### The maximum atomic spin moment of Rb2MnTe2 (Ibam) as a function of pressure

The aim of this series is to determine at which pressure the maximum atomic spin moment of Rb2MnTe2 (Ibam) reaches 4.382 μB, within 0.008 μB. Calculations with PBEsol+U in Quantum ESPRESSO 7.5 are used to answer this. The geometries were not relaxed in the present calculations. They had been relaxed earlier with PBEsol. The available settings are limited to 0, 2, 4 and 8 GPa, and calculations at intermediate values are not possible.

The initial run was made at 0 GPa and produced 4.466 μB. The first run used the setting at one end of the range, and its value came out too high. That leaves only the settings on one side, so 2 GPa is tried next. It gives 4.420 μB. On a straight-line estimate through the last two results, the target lies at about 3.7 GPa. The next run was therefore made at 4 GPa, the nearest possible setting, and gave 4.381 μB. The search is therefore complete: 4 GPa gives 4.381 μB, which meets the target.

The runs described above are listed below in the order in which they were carried out.

```
pressure (GPa)  max. spin moment of an atom (μB)
0                                          4.466
2                                          4.420
4                                          4.381
```